Which of 11 crystals of space group R-3m has a transverse speed of sound of 2.029 km/s, within 0.090 km/s? The transverse speed of sound is calculated for one candidate at a time with PET-OMat-S in UPET.

From earlier calculations, the candidates have the following mean nearest-neighbour distances.

| candidate | mean nearest-neighbour distance (Å) |
|---|---|
| ZnSnTe2 | 2.987 |
| Pt4GeTe5 | 2.796 |
| CoRu3Si8 | 2.399 |
| Pt4GeS5 | 2.530 |
| NiAgRu2 | 2.585 |
| Al7Pt | 2.742 |
| Zr3HfN4 | 2.278 |
| LiAlS2 | 2.479 |
| AlCoAg2 | 2.767 |
| YPt3B | 2.330 |
| V3Mo2N5 | 2.081 |

The choice is guided by earlier results for crystals of space group R-3m, in which the transverse speed of sound is mostly lower where the mean nearest-neighbour distance is larger.

1. LiAlS2 is taken first and gives 4.180 km/s.
2. The value is too high. Pt4GeTe5 is calculated next, because its mean nearest-neighbour distance of 2.796 Å is larger. The result is 1.708 km/s.
3. From the last two results, a linear estimate gives a mean nearest-neighbour distance of about 2.755 Å. The closest candidate left is AlCoAg2 (2.767 Å), which gives 1.969 km/s.

It is thus the crystal sought, found after three runs.